# Screening crystals that contain sulfur by minimum direct gap

This entry follows a search among 11 crystals that contain sulfur for a minimum direct gap of 2.7 eV, to within 0.1 eV. Each candidate was calculated in turn with SCAN in VASP 6.6.1. The geometries used here come from an earlier relaxation with LDA, not with the method that produced the tabulated values.

The table below gives the mean atomic mass of each candidate, which is known beforehand.

| candidate | structure | mean atomic mass (u) |
|---|---|---|
| Zr3TiS8 | Pmm2 | 48.17 |
| CdHgSeS | P3m1 | 106.01 |
| ZnS | P6_3mc | 48.72 |
| Pb4Te2SeS | C2/m | 149.38 |
| RbNa5S6 | Amm2 | 32.73 |
| LiYS2O8 | Amm2 | 24.00 |
| Cd4SeS3 | P3m1 | 78.10 |
| IrSbS | Pmn2_1 | 115.35 |
| Mg2Hg2Te2SeS | Pmm2 | 102.00 |
| CdS | rock salt | 72.23 |
| Mg4Se3S | R3m | 45.77 |

For crystals that contain sulfur, previous calculations suggest a simple rule: where the mean atomic mass is higher, the minimum direct gap is mostly smaller. The next candidate is picked accordingly.

The first candidate is Mg2Hg2Te2SeS, whose minimum direct gap comes out at 0.7 eV.

Too low, so we looked for a lower mean atomic mass. The choice is ZnS, whose mean atomic mass is 48.72 u, and the result is 2.9 eV.

Since the value is too high, the next candidate should have a higher mean atomic mass. That is CdS, at 72.23 u, and it yields 2.8 eV.

This crystal meets the target of 2.7 eV and is the one we wanted. The search took three runs.